At which pressure does the mean nearest-neighbour distance of LaYSc2O6 (R32) reach 2.1287 Å, within 0.0020 Å? This is determined by calculations with SevenNet-0 in SevenNet. No settings other than 0, 2, 4 and 8 GPa were considered in the calculations.

The search is started at 0 GPa, where 2.1388 Å is obtained. The next run used 4 GPa, which gave 2.1215 Å. This setting was chosen on the side indicated by physics, since pressure usually brings the atoms closer together and the preceding value was too high. A straight line through the last two runs reaches the target at about 2.3 GPa. The nearest available setting is 2 GPa, which gives 2.1299 Å. The deviation from the target is within the tolerance. The search was therefore closed.

A complete record of the runs, arranged in the order in which they were made, is given in the table below.

| pressure (GPa) | mean nearest-neighbour distance (Å) |
|---|---|
| 0 | 2.1388 |
| 4 | 2.1215 |
| 2 | 2.1299 |